## Indium-doped crystals: selection of a candidate by substitution energy

Among 11 indium-doped crystals, one with a substitution energy within 0.040 eV of −0.202 eV is sought. Calculations are performed with LDA in CP2K 2026.2 for a single candidate at a time. The candidates and their change in volume per atom, as known from earlier calculations, are given in the table below.

| candidate | crystal structure | defect | change in volume (%) |
|---|---|---|---|
| AlCuSe2 | Amm2 | In-doped, cell of 36 atoms | 2.0 |
| ZnPbS2 | R-3m | In-doped, −4.5% biaxial strain in the (0001) plane, cell of 32 atoms | 0.6 |
| GaAs | zinc blende | In-doped, cell of 54 atoms | 0.9 |
| MgSnAsP | I2_12_12_1 | In-doped, cell of 32 atoms | 0.1 |
| Bi4Se3 | R-3m | In-doped, cell of 28 atoms | −1.1 |
| Ge4SnC | P3m1 | In-doped, cell of 24 atoms | −0.5 |
| MoSnS4 | P-6m2 | In-doped, cell of 24 atoms | 0.2 |
| Si2Ge3Sn5 | R3m | In-doped, cell of 30 atoms | −0.2 |
| Cu2HgGeS4 | Pmn2_1 | In-doped, cell of 32 atoms | 1.8 |
| MoSeS | P3m1 | In-doped, cell of 36 atoms | 1.7 |
| GeSn | zinc blende | In-doped, cell of 32 atoms | −0.1 |

For indium-doped crystals, earlier results indicate that the substitution energy is mostly higher where the change in volume per atom is larger. This trend is used to choose the next candidate.

1. In-doped Si2Ge3Sn5 is calculated first. Its substitution energy is 0.269 eV.
2. As the result exceeds the target, the next candidate should have a smaller change in volume per atom. In-doped Ge4SnC, at −0.5 %, is chosen and yields −0.042 eV.
3. The value is above the target. A smaller change in volume per atom is therefore sought, and In-doped Bi4Se3 (−1.1 %) is calculated next, giving −0.231 eV.

Accordingly, this is the crystal sought, and the search is concluded.